**Finding the biaxial strain in the (10-10) plane that gives BaAlSiH (P3m1) the wanted maximum zone-centre phonon frequency without LO shift**

The question here is at which biaxial strain in the (10-10) plane the maximum zone-centre phonon frequency without LO shift of BaAlSiH (P3m1) reaches 1227.10 cm⁻¹, within 0.90 cm⁻¹. We answer it with PBEsol calculations in GPAW. Runs can only be done at the following settings: 0, +1, +2 and +3 %.

We start at 0 % and get 1231.18 cm⁻¹. With the first run at one end of the range and its value too high, the remaining choices all lie on one side. Running +2 % gives 1221.36 cm⁻¹. A linear estimate based on the last two runs lands at about +0.8 %. The run at the nearest setting, +1 %, gives 1227.04 cm⁻¹. The target of 1227.10 cm⁻¹ is met within the tolerance, and the search ends here.